Let's find the shear strain between [001] and [110] at which the minimum direct gap of AlP (zinc blende) hits 3.240 eV, within 0.010 eV. We use VASP with PBE+D4 for each run. Keep in mind that runs are possible only at 0, +0.75, +1.5 and +2.25 %, and at no other setting.

Starting at 0 %, we get 3.353 eV. Since the first run sat at one end of the range and its value was already too high, there is only one direction left to go. So we move to +0.75 %, which gives 3.317 eV. From the last two runs, a linear estimate says about +2.35 %. We go to +2.25 %, as close as we can get, and the result is 3.221 eV. Since the results at +0.75 % and +2.25 % fall on opposite sides of the target, we go to +1.5 %, between the two. That gives 3.273 eV. So the search ends without a setting that works. The results for +1.5 % and +2.25 % sit on either side of 3.240 eV, and each is outside the tolerance. Of the two, +2.25 % comes closest, with 3.221 eV. Drawing a straight line between them, we would reach the target at roughly +1.98 %.